## Search over strain along [001] under uniaxial stress for a chosen density of MgCdW2O8 (P2)

Using r2SCAN in GPAW, I search for the strain along [001] under uniaxial stress that gives MgCdW2O8 (P2) a density of 7.41 g/cm³, with a tolerance of 0.01 g/cm³. Only the following settings can be used for a run: 0, +1.2, +2.4 and +3.6 %.

At 0 %, the first calculation yields 7.44 g/cm³. So far the result has been too high. Stretching a crystal usually lowers its density, which is why I chose +2.4 % for the next run. The result was 7.38 g/cm³. From the last two runs, a linear estimate gives roughly +1.2 %. I use +1.2 %, as close as the settings allow, and get 7.41 g/cm³. With that, the target is met and no further runs are needed.